Searching among crystals that contain silicon for a crystal with a chosen mean nearest-neighbour distance

Among 14 crystals that contain silicon, one with a mean nearest-neighbour distance of 2.57 Å within 0.04 Å is sought. The calculations use PBE in VASP 6.6.1, one candidate at a time. Known values of mean atomic mass for the candidates are collected below.

```
candidate            mean atomic mass (u)
TaSi2 (P6_422)                         79
MgZnSi2N4 (P2_1)                       25
SiO2 (fluorite)                        20
Si4GeSn2 (R3m)                         60
ZrHf2TiSi4 (Pm)                        76
HfSiGe (F222)                          93
LaZrFe4Si4 (C2/m)                      57
SiSn5Pb4 (R3m)                        145
ScTaSi2O8 (I-4m2)                      34
Ti2Pd2SiGe (Pmn2_1)                    68
Si3Ge (R-3m)                           39
TiNiPd2Si4 (Pm)                        54
SiGeN2O (Cm)                           29
MgSiAs2 (I-42d)                        51
```

Earlier results for crystals that contain silicon show that those with a higher mean atomic mass mostly have a larger mean nearest-neighbour distance. This guides the choice among the candidates.

1. Starting with TiNiPd2Si4, the calculation gives 2.45 Å.
2. Since the result is too low, Si4GeSn2 is chosen next for its higher mean atomic mass of 60 u, and it gives 2.47 Å.
3. The value lies below the target. A candidate with a higher mean atomic mass is needed. Ti2Pd2SiGe, at 68 u, gives 2.52 Å.
4. Next, ZrHf2TiSi4 is chosen, since its mean atomic mass of 76 u lies nearest to the 76 u given by a straight line through the last two results. It gives 2.57 Å.

This crystal is the one that was looked for, and the search ends here.